Which of the crystals that contain tantalum has the wanted shear modulus

Goal: a shear modulus of 80.2 GPa, within 6.0 GPa, among 12 crystals that contain tantalum. The shear modulus comes from PBEsol calculations in the unnamed code, one candidate at a time. Earlier calculations already give the volume per atom for every candidate. These values are collected in the following table.

| candidate | volume per atom (Å³) |
|---|---|
| TaAgO3 (cubic perovskite) | 12.3 |
| TiTaW2Si4 (Pmm2) | 14.8 |
| TaNb5N6 (P-62m) | 10.4 |
| TaP (rock salt) | 15.7 |
| NaTaO3 (cubic perovskite) | 12.3 |
| TaNi2Si2 (I4/mmm) | 12.6 |
| LiTaO3 (cubic perovskite) | 12.1 |
| TaSi2 (Fddd) | 14.4 |
| TaNbN2 (Amm2) | 10.4 |
| Hf2Ta3 (C2/m) | 19.0 |
| TiTaMo2Si4 (Pmm2) | 14.8 |
| Ta5NbN6 (P-62m) | 10.4 |

For crystals that contain tantalum, those whose volume per atom is larger have mostly had a shear modulus that is lower, according to earlier results. That guides which candidate comes next.

The first candidate is TiTaMo2Si4, and its shear modulus comes out as 91.3 GPa. Since the value is too high, a larger volume per atom is needed. TaP has 15.7 Å³ and gives 81.2 GPa. This is the crystal that was looked for, so the search ends here.